### Looking for a target band gap among crystals that contain fluorine

Using PBEsol+D3(BJ) in GPAW 26.7.0, we calculate the band gap of 10 crystals that contain fluorine one by one until one comes within 0.05 eV of 0.71 eV. We relaxed the structures with PBE+D3(BJ) first and then ran the calculations on them.

The mean atomic mass is already known for every candidate, as listed below.

| candidate | structure | mean atomic mass (u) |
|---|---|---|
| AgF2 | Pbca | 48.62 |
| TeF4 | P2_12_12_1 | 40.72 |
| K4SrSe2F2 | P4/mmm | 48.88 |
| CuSbCl2F2 | Pmn2_1 | 49.03 |
| Au2IF | Amm2 | 134.96 |
| AuBiPF | P3m1 | 113.98 |
| AuAsPF | P3m1 | 80.47 |
| CaBiS2F | P4/nmm | 66.44 |
| AuBiNF | P3m1 | 109.74 |
| LuAgPF | R3m | 83.20 |

In earlier results for crystals that contain fluorine, the crystals with a smaller band gap were mostly the ones with a higher mean atomic mass, so we use the mean atomic mass to guide the search.

Our first calculation is for Au2IF. The result is 0.00 eV. The result is below the target, so we move to a lower mean atomic mass and try AuBiPF, at 113.98 u. It gives 0.00 eV. Since that falls short, we go for a lower mean atomic mass. LuAgPF, with a mean atomic mass of 83.20 u, gives 0.37 eV. A linear estimate based on the last two results lands at a mean atomic mass of about 54.92 u. The nearest remaining candidate, CuSbCl2F2 (49.03 u), gives 0.95 eV. A straight line through the last two results puts the target at a mean atomic mass of about 63.17 u. Of the candidates left, CaBiS2F comes nearest (66.44 u), and it gives 0.69 eV. This is close enough to the target of 0.71 eV, so the search ends with this crystal after five runs.